Sought: the share of Se replaced by S that gives Mg5TeSe4 (I4/m) a density of 4.178 g/cm³ ± 0.060 g/cm³. Method: PBEsol. Program: VASP. Calculations are available only at 0, 25, 50, 75 and 100 %.

At 75 %, the calculation yields 3.586 g/cm³. Too low, and with a single point the direction is undetermined. A second run at 100 % yields 3.284 g/cm³. A straight line through the last two runs reaches the target at about 26 %. The nearest available setting is 25 %, which gives 4.141 g/cm³. This meets the target within the tolerance. No further runs were made.